For SiC (zinc blende), the shear strain between [001] and [110] is sought that yields a minimum direct gap of 4.450 eV, with a tolerance of 0.010 eV. Answers are obtained from PBE calculations carried out with the unnamed plane-wave code. The available runs are restricted to settings of 0, +1.2, +2.4 and +3.6 %.

We begin at 0 %, which gives 4.530 eV.

A result that is too high at the outermost setting leaves only one direction open. The subsequent run therefore used +1.2 %, for which the value was 4.452 eV.

The value thus meets the target of 4.450 eV within the stated tolerance, and the search ends here after two runs.